### Screening films that contain silicon for a target maximum atomic spin moment

To identify which of 9 films that contain silicon has a maximum atomic spin moment of 1.5 μB, within 0.1 μB, candidates are calculated singly with r2SCAN in VASP. The calculations used structures previously relaxed with PBEsol.

The density of states near the Fermi level of each candidate is known from earlier calculations and is listed below.

| candidate | crystal structure | film | DOS within 0.2 eV of the Fermi level (states/eV per atom) |
|---|---|---|---|
| FeCo2Si(110) | Heusler | 5.9 Å | 0.526 |
| ZrFe2Si2(100) | I4/mmm | 3.8 Å | 0.576 |
| TiVSi4(110) | F222 | 6.0 Å | 0.464 |
| CoNiSi2(110) | Pmm2 | 4.3 Å | 0.485 |
| Fe5Si2Ge3(10-10) | – | 7 Å, Si at the surface | 0.518 |
| NbCrSi4(0001) | – | 9 Å, Cr at the surface | 0.576 |
| CoRuSi2(100) | P2_1 | 9.1 Å | 0.409 |
| Mn2RuSi(110) | F-43m | 8.1 Å | 0.687 |
| LaMn2Si2(101) | I4/mmm | 7.4 Å | 0.538 |

In earlier results for films that contain silicon, the maximum atomic spin moment is mostly larger when the density of states near the Fermi level is higher. This relation is used to select the next candidate. Candidate 1 is LaMn2Si2(101), and the result is 3.2 μB. Since the value exceeds the target, a crystal with a lower density of states near the Fermi level is chosen next. This is TiVSi4(110), at 0.464 states/eV per atom, which gives 1.5 μB. The result agrees with the target of 1.5 μB within the tolerance. The search ends with this crystal.